The target is a longitudinal speed of sound of 4.842 km/s, within 0.080 km/s. The candidates are 15 crystals that contain tantalum. Each is calculated in turn with PET-MAD-S 1.6 in UPET 0.3.1.

Earlier calculations give the volume per atom of each candidate. The table lists these values.

| candidate | volume per atom (Å³) |
|---|---|
| Ta3Nb2C5 (C2/m) | 11.18 |
| TiTaRu2 (Heusler) | 15.26 |
| TaV2 (cubic Laves) | 14.91 |
| TaWMo2As6 (Cm) | 18.13 |
| Ta4NbN5 (P-6m2) | 10.76 |
| Ta3NbC4 (I4/mmm) | 11.15 |
| TaWMoAs3 (Amm2) | 16.57 |
| TaNb5P6 (Cm) | 15.94 |
| Ta3V3GaGe (R3) | 15.29 |
| Ta2Nb5VN8 (P3m1) | 12.72 |
| TiTa3C3 (R3m) | 12.01 |
| Ta2NbWC4 (R3m) | 10.96 |
| ZrTa4W3C8 (R3m) | 11.05 |
| Ta2NbRu4W (P4mm) | 15.56 |
| TaNb (Cmmm) | 18.24 |

Earlier results for crystals that contain tantalum show a pattern. Those with a larger volume per atom mostly have a lower longitudinal speed of sound. This guides the choice.

The search begins with TaV2. It gives 5.127 km/s. The value is too high. We choose Ta2NbRu4W, whose volume per atom is larger, at 15.56 Å³. It returns 4.446 km/s. Draw a straight line through the last two points. It meets the target near a volume per atom of 15.18 Å³. TiTaRu2 is closest, at 15.26 Å³, and yields 4.897 km/s. This crystal meets the target of 4.842 km/s. The search stops here.